## Biaxial strain in the (100) plane as a control on the minimum optical phonon frequency of GeO2 (rutile)

We ask at which biaxial strain in the (100) plane the minimum optical phonon frequency of GeO2 (rutile) reaches 186.3 cm⁻¹, within 2.0 cm⁻¹, and answer this with PBEsol calculations in GPAW 26.7.0. It should be kept in mind that the calculations were restricted to -3.6, -2.4, -1.2 and 0 %.

The search opens with a run at 0 %, which gives 142.0 cm⁻¹. With the extreme setting already giving too low a value, the search can only proceed in one direction. The next run therefore uses −1.2 %, and the value it gives is 144.3 cm⁻¹. The last step went in the right direction but not far enough, so the next run goes further, to −2.4 %. It gives 161.1 cm⁻¹. From a linear estimate based on the last two runs, the target should lie near −4.2 %. A run at the nearest available setting, −3.6 %, gives 185.2 cm⁻¹. With the result now inside the tolerance, the search ends. It required four runs in all.

The runs discussed so far are gathered below, arranged in the sequence in which they were performed.

```
strain (%)  min. optical phonon at Γ (cm⁻¹)
0                                     142.0
−1.2                                  144.3
−2.4                                  161.1
−3.6                                  185.2
```